## Target mean nearest-neighbour distance of WSiGe (I4mm): search over the thickness of a film with (110) faces

The thickness of a film with (110) faces is varied until the mean nearest-neighbour distance of WSiGe (I4mm) lies within 0.0010 Å of 2.5542 Å. The mean nearest-neighbour distance is obtained with PBEsol in GPAW 26.7.0. Only the settings 4.6, 6.9, 9.2 and 11.5 Å are available for calculation.

Run 1 is at 9.2 Å and gives 2.5472 Å. The result is below the target. A second run at 11.5 Å is needed to find the direction. It gives 2.5547 Å. This result matches the target of 2.5542 Å within the tolerance. The search ends here, after two runs.